### Sc2Te2Se (R-3m): adjusting biaxial strain in the (0001) plane to reach a chosen volume per atom

This section searches for the biaxial strain in the (0001) plane that brings the volume per atom of Sc2Te2Se (R-3m) to 28.983 Å³, within 0.050 Å³. All runs use rVV10 in the unnamed plane-wave code. We can only run the calculations at 0, +0.8, +1.6 and +2.4 %.

At 0 %, our first run yields 28.042 Å³. The current value is too low, and stretching a crystal usually gives it more volume. The next setting is therefore +1.6 %. It returns 28.667 Å³. Drawing a straight line through the last two results, we place the target at about +2.41 %. At +2.4 %, the nearest setting we can use, the result is 28.975 Å³. This meets the target of 28.983 Å³ within the tolerance, and the search finishes after three runs.